## Search for the strain along [0001] under uniaxial stress that gives BaInAuAs2 (P3m1) a target volume per atom

The question is at which strain along [0001] under uniaxial stress the volume per atom of BaInAuAs2 (P3m1) reaches 28.292 Å³, within 0.050 Å³. Calculations with MACE-MPA-0 in MACE answer it. Calculations can be performed at -3, -1.5, 0, +1.5 and +3 % and at no other setting.

The first setting is 0 %. It yields 28.510 Å³. Status: the value is too high. Known relation: stretching a crystal usually gives it more volume. Next setting: -1.5 %. Result: 28.271 Å³. The target of 28.292 Å³ is met within the tolerance. The search stops here. Interpolation between the runs places the exact value of 28.292 Å³ at about -1.37 %.